Which of the crystals that contain ruthenium has the wanted density

We search 8 crystals that contain ruthenium for a density of 20.4 g/cm³, allowing 0.2 g/cm³. The candidates are calculated one after another with PET-OMAD-S, using UPET.

Each candidate's mean atomic mass is already available, as the table shows.

```
candidate           mean atomic mass (u)
Al3Ni2Ru (P-3m1)                      50
RuSbS (P2_1/c)                        85
Co3Ru3WMo (P-6m2)                     95
Lu4Ag2AuRu (R-3m)                    152
RuWO4 (Cmmm)                          58
RuSb4 (P-1)                          118
TaCuRu2 (Heusler)                    112
Ir3Ru (Cu3Au type)                   169
```

The choice is guided by earlier results for crystals that contain ruthenium, in which a higher mean atomic mass mostly comes with a higher density.

Our first choice is Co3Ru3WMo, and its density is 12.5 g/cm³. To bring the value up, we pick a crystal whose mean atomic mass is higher: Ir3Ru, at 169 u. The result is 20.3 g/cm³. The search is therefore complete after two runs, and this crystal is the answer.